At what thickness of a film with (110) faces does the electron affinity of PbSe (rock salt) come to 3.806 eV? A result within 0.040 eV is accepted, and each run is made with HSE06@PBE in GPAW. Prior to these calculations, each crystal structure was relaxed with LDA. The settings at which a calculation may be performed are restricted to 4.4, 8.7, 13.1 and 17.4 Å.

A first run is made at 4.4 Å, and a value of 3.045 eV is obtained. The first run was made at the extreme setting, and the value obtained is too low. Only settings on one side remain, so 8.7 Å is taken next. It gives 3.411 eV. The change was in the right direction but too small. A run at 13.1 Å, further along, yields 3.666 eV. A further step in the same direction is needed. At 17.4 Å, the calculation gives 3.798 eV. This is within the tolerance, and the search is ended.